One candidate at a time, SCAN runs in GPAW 26.7.0 look for a crystal among 8 crystals of space group P-43m with a formation energy of -0.9005 eV/atom, within 0.0500 eV/atom.

Each candidate's mean atomic mass is known beforehand and listed below.

| candidate | mean atomic mass (u) |
|---|---|
| Li4Zn4AsP3 | 38.09 |
| Ba4GeBr4 | 104.62 |
| Ca4GeBr4 | 61.40 |
| Ge5C3 | 49.90 |
| Zn4SeS3 | 54.58 |
| AlGa3P4 | 45.01 |
| Li4Zn4As3P | 45.42 |
| AlB3P4 | 22.91 |

Since a higher mean atomic mass has mostly meant a lower formation energy for crystals of space group P-43m in earlier results, the next candidate is picked by its mean atomic mass. The search starts with Ca4GeBr4, which gives -1.5781 eV/atom. To go up, the next choice is Li4Zn4AsP3, whose mean atomic mass of 38.09 u is lower. It gives -0.6098 eV/atom. Linear estimate: a mean atomic mass of about 45.09 u. Nearest remaining candidate AlGa3P4 (45.01 u), result -0.5315 eV/atom. The result for AlGa3P4 moved away from the target, against the rule of thumb, so mean atomic mass is not all that counts. The search goes on. To come down, the next choice is Zn4SeS3, whose mean atomic mass of 54.58 u is higher. It gives -0.9254 eV/atom. This is the crystal that was wanted, and the search ends.